This section describes a search for the biaxial strain in the (001) plane at which the calculated density of Mn3Ga2Co6Si (I4/mmm) equals 8.58 g/cm³ within 0.01 g/cm³. All runs used PBEsol as implemented in VASP 6.6.1. Runs are available at -1, -0.5, 0, +0.5 and +1 % and at no other settings.

A calculation at 0 % gives a value of 8.62 g/cm³.

The value obtained so far is too high. Since stretching a crystal usually lowers its density, the next run was made at +0.5 %, which gives 8.58 g/cm³. With the target of 8.58 g/cm³ now matched within the tolerance, the search ends after two runs.